## A screen of sheets that contain hafnium by density of states near the Fermi level

Among 15 sheets that contain hafnium, we look for one with a density of states near the Fermi level of 0.320 states/eV per atom, within 0.010 states/eV per atom, calculating each candidate separately with PBE+D3(BJ) in GPAW.

The table lists the mean nearest-neighbour distance of each candidate, taken from earlier calculations.

```
candidate,form,mean nearest-neighbour distance (Å)
HfTaVSe6,2 layers,2.563
HfTaSe2S2,single layer,2.532
Hf3Te2Se3S,2 layers,2.659
ZrHfTaS6,single layer,2.502
ZrHfTe2Se2,3 layers,2.736
HfNbS4,single layer,2.492
Hf4Te4SeS3,single layer,2.664
HfPtTe2S2,single layer,2.532
HfVSe4,2 layers,2.553
HfNbSe4,single layer,2.623
Hf2TeSe2S,single layer,2.662
HfTeS,"parallel, S over Te",2.665
HfSnTe2Se2,single layer,2.747
HfSnTeSe3,2 layers,2.719
HfNb3S8,single layer,2.483
```

Earlier results for sheets that contain hafnium show that those with a larger mean nearest-neighbour distance mostly have a lower density of states near the Fermi level. This guides the choice of candidates.

First in line is HfSnTe2Se2, with a calculated value of 0.243 states/eV per atom. Too low. A smaller mean nearest-neighbour distance should help, so HfTeS (2.665 Å) comes next and yields 0.323 states/eV per atom. The result is close enough to 0.320 states/eV per atom, so this crystal is the one the search was looking for.